### Matching a required surface energy among films with (10-10) faces

Task: find which of 13 films with (10-10) faces has a surface energy of 1.036 J/m², within 0.100 J/m². Surface energy is calculated one candidate at a time with PET-OMAD-S in UPET.

The mean nearest-neighbour distance of each candidate is known from earlier calculations and is listed below.

| candidate | crystal structure | film | mean nearest-neighbour distance (Å) |
|---|---|---|---|
| VMoC2(10-10) | R-3m | 4.3 Å | 1.96 |
| Li3YBi2(10-10) | P-3m1 | 4.0 Å | 2.88 |
| Pd2Si(10-10) | P-62m | 22.4 Å | 2.44 |
| YTaC2(10-10) | R-3m | 5.6 Å | 2.11 |
| WMoSi2(10-10) | P-3m1 | 8.1 Å | 2.46 |
| Zn(10-10) | hcp | 11.5 Å | 2.62 |
| Ta2NbC3(10-10) | P-3m1 | 8.2 Å | 2.09 |
| CuAuSb2(10-10) | P-3m1 | 11.1 Å | 2.64 |
| WMoN2(10-10) | P-3m1 | 7.3 Å | 2.11 |
| Mn3Ir(10-10) | P6_3/mmc | 8.8 Å | 2.38 |
| MgSn2Br6(10-10) | P-31m | 6.1 Å | 2.69 |
| ZnO(10-10) | wurtzite | 8.5 Å | 1.90 |
| WAs(10-10) | wurtzite | 5.2 Å | 2.51 |

The choice is guided by earlier results for films with (10-10) faces: where the mean nearest-neighbour distance is larger, the surface energy is mostly lower.

Starting with WMoN2(10-10), the calculated surface energy is 2.140 J/m². To bring the value down, Pd2Si(10-10) (mean nearest-neighbour distance 2.44 Å, so larger) is tried: 1.690 J/m². Zn(10-10) follows, chosen for its larger mean nearest-neighbour distance of 2.62 Å. Result: 0.725 J/m². A straight-line estimate gives a mean nearest-neighbour distance of about 2.56 Å. Of the remaining candidates, WAs(10-10) at 2.51 Å is nearest. Result: 0.946 J/m². WAs(10-10) gives 0.946 J/m², which meets 1.036 J/m². Total: four runs.